## MoN (NiAs type): finding the biaxial strain in the (11-20) plane that gives the wanted strain normal to the plane

This report tracks a search: we vary the biaxial strain in the (11-20) plane for MoN (NiAs type) until its strain normal to the plane reaches 1.063 % within 0.100 %, calculating with PBEsol in VASP. We restrict the search to -1.6, -0.8, +0.8 and +1.6 %, since the setup allows runs at these settings only.

We begin with a run at -1.6 %, which gives 1.349 %.

The current value is too high, and a crystal that is stretched in a plane usually gets thinner across it. The next run therefore uses -0.8 % and returns 0.642 %.

Neither -1.6 % nor -0.8 % reaches the tolerance, although 1.063 % lies between their results. The search therefore stops with -1.6 % as the nearest setting, giving 1.349 %, and estimates by a straight line that the target falls at about -1.28 %.